This entry records the search for the biaxial strain in the (0001) plane at which the band gap of GaInSe2 (P6_3mc) reaches 0.524 eV, within 0.020 eV. Each run is a PBE+D3(BJ) calculation performed in GPAW 26.7.0. Calculations are available only at the following settings: -1.5, -1, -0.5 and 0 %.

The first run, at 0 %, gives 0.433 eV.

At the extreme setting used first, the value was too low. This leaves only the settings on one side to be tried. The run at -0.5 % gives 0.538 eV.

This is close enough to the target of 0.524 eV to satisfy the tolerance. The search therefore ends, having required two runs.

By interpolation between the results, the setting for exactly 0.524 eV is estimated at about -0.433 %.